The aim is to find, among 13 crystals of three elements, one whose volume per atom is 6.9 Å³ within 0.7 Å³. Candidates are done one at a time, with PET-OMat-S in UPET. The mean atomic mass of each candidate is already known:

| candidate | structure | mean atomic mass (u) |
|---|---|---|
| GaAlN2 | R3m | 31.18 |
| SiGe5Sn2 | Ima2 | 78.58 |
| AlB3N4 | P6_3mc | 14.43 |
| Ca3CS | Pm-3m | 32.86 |
| Ga2InAs3 | P3m1 | 79.84 |
| Sb2Te2S | C2/m | 106.16 |
| TaNb3W4 | Cmmm | 149.38 |
| TaNbP2 | Fmm2 | 83.95 |
| HfSi3O8 | Cmmm | 32.56 |
| TaW2O8 | Amm2 | 61.51 |
| Sc5GaN6 | P-6m2 | 31.55 |
| TiGaRu2 | P4/mmm | 79.93 |
| ScAlO3 | cubic perovskite | 23.99 |

For crystals of three elements, earlier results link mean atomic mass and volume per atom. A higher mean atomic mass usually comes with a larger volume per atom. The next candidate is chosen on this basis.

1. First comes Ca3CS, with a volume per atom of 23.7 Å³.
2. That is too high. The next candidate has a lower mean atomic mass. It is AlB3N4, at 14.43 u, and it gives 7.1 Å³.

This crystal meets the target of 6.9 Å³. The search stops here.